Calculations with r2SCAN in GPAW are used to find at which biaxial strain in its plane the band gap of WS2 (single layer) comes to 1.46 eV, within 0.05 eV. Calculations can be done at -2, -1, 0, +1 and +2 % only.

First run: 0 %, giving 1.88 eV. Too high. A second run at -1 % is needed to see the trend. It gives 2.07 eV.

A straight line through the last two runs reaches the target at about +2.2 %. The nearest available setting is +2 %. It gives 1.37 eV. The target is bracketed by 0 % and +2 %. A run at +1 %, in between, gives 1.62 eV. The results for +1 % and +2 % lie on either side of 1.46 eV. The two settings are neighbours, and both results miss the tolerance. +2 % is the closest, with 1.37 eV. A straight line between the results reaches the target at roughly +1.6 %.